Search among crystals that contain cobalt for a set density of states near the Fermi level

Among 11 crystals that contain cobalt, one with a density of states near the Fermi level of 0.45 states/eV per atom (tolerance 0.04 states/eV per atom) is sought. The density of states near the Fermi level is calculated candidate by candidate using RPBE in GPAW. The mean atomic mass of each candidate is already known and is listed below.

| candidate | structure | mean atomic mass (u) |
|---|---|---|
| Co2AgSn | F-43m | 86.1 |
| Al6CoAu | P-6m2 | 52.2 |
| GaCo | CsCl type | 64.3 |
| TiCoNiMo | F-43m | 65.4 |
| CoSi2 | fluorite | 38.4 |
| HfCoSi | half-Heusler | 88.5 |
| Co2Cu | P4/mmm | 60.5 |
| AlCo | CsCl type | 43.0 |
| Al3Co | P4/mmm | 35.0 |
| Al6CoAg | P-6m2 | 41.1 |
| FeCo | CsCl type | 57.4 |

Candidates are picked using a trend seen in earlier results for crystals that contain cobalt, where a higher mean atomic mass mostly goes with a higher density of states near the Fermi level.

The first candidate is Al6CoAu, with a density of states near the Fermi level of 0.57 states/eV per atom. The result exceeds the target, so a crystal with a lower mean atomic mass is needed. AlCo, with 43.0 u, gives 0.46 states/eV per atom. This is the crystal being sought, so the search ends here.